## Search for a target effective electron mass among crystals of space group I-4m2

Target: an effective electron mass of 0.38 mₑ (tolerance 0.02 mₑ) among 11 crystals of space group I-4m2. I run r2SCAN in VASP on one candidate after another. Structure relaxation was done earlier, with PBEsol. From earlier calculations I already have the band gap of each candidate:

| candidate | band gap (eV) |
|---|---|
| ZrHfSi2S8 | 1.973 |
| ScAl2N3 | 2.932 |
| ZrSi2GeO8 | 2.170 |
| Hf2SiSnO8 | 4.150 |
| Al7SbAs6 | 1.431 |
| Ga5SbAs4 | 0.583 |
| MgCd4O5 | 0.471 |
| YSc2InN4 | 1.162 |
| Si9Ge | 0.712 |
| ZrHfSi2Se8 | 1.072 |
| AlIn2Sb2P | 0.663 |

For crystals of space group I-4m2, earlier results suggest that the effective electron mass is mostly larger where the band gap is larger. I pick candidates on that basis.

The first crystal I calculate is MgCd4O5, with an effective electron mass of 0.13 mₑ. That is below the target. I move to a larger band gap and take ZrSi2GeO8 (2.170 eV), which gives 0.42 mₑ. The linear estimate from the last two results is a band gap of roughly 1.936 eV. The closest remaining candidate is ZrHfSi2S8, at 1.973 eV. Result: 0.37 mₑ. This is the crystal sought. Search finished after three runs.